The following runs, performed with r2SCAN in GPAW, seek the share of Al replaced by Ga that brings the transverse speed of sound of Al4SbAs3 (P-43m) to 3.032 km/s, with a tolerance of 0.020 km/s. Calculations are available only at the following settings: 0, 25, 50, 75 and 100 %.

At 0 %, the initial calculation yields 3.264 km/s. At the extreme setting used first, the value was too high. This leaves only the settings on one side to be tried. The run at 50 % gives 3.023 km/s. With this result inside the tolerance, the search is complete after two runs. If the runs are interpolated, a value of precisely 3.032 km/s corresponds to a setting of approximately 48.1 %.